Which of 15 crystals of space group P3m1 has a Fermi velocity of 4.15 ×10⁵ m/s, within 0.10 ×10⁵ m/s? To answer this, the Fermi velocity is computed for each candidate in turn, with r2SCAN+SOC in the unnamed code. The volume per atom of each candidate, known from earlier calculations, is listed in the following table.

| candidate | volume per atom (Å³) |
|---|---|
| TiTaC | 13.39 |
| InBSb2 | 26.00 |
| Ti2AlPt | 16.02 |
| Ti2AlRu | 15.74 |
| Ti2AlAg | 16.78 |
| HfWN2 | 13.10 |
| MoSiC2 | 11.62 |
| PtTeSe | 23.91 |
| Ta2GeC | 17.03 |
| Ti2AlCu | 15.43 |
| NiTeSe | 20.82 |
| TiWC | 12.49 |
| PdTeSe | 22.59 |
| AlWN2 | 11.06 |
| AlInSbN | 21.56 |

In selecting candidates, use was made of the observation that crystals of space group P3m1 with a larger volume per atom mostly have a higher Fermi velocity, according to earlier results.

1. The first candidate is MoSiC2, with a calculated Fermi velocity of 3.65 ×10⁵ m/s.
2. To raise the result, a candidate with a larger volume per atom is selected: TiTaC (13.39 Å³), giving 2.90 ×10⁵ m/s.
3. Contrary to the rule of thumb, TiTaC gives a value further from the target. The volume per atom is therefore not the sole factor, and the search goes on. Since the result is too low, Ta2GeC is chosen next for its larger volume per atom of 17.03 Å³. Its calculated value is 4.14 ×10⁵ m/s.

As the result lies within the tolerance, the search ended with this crystal.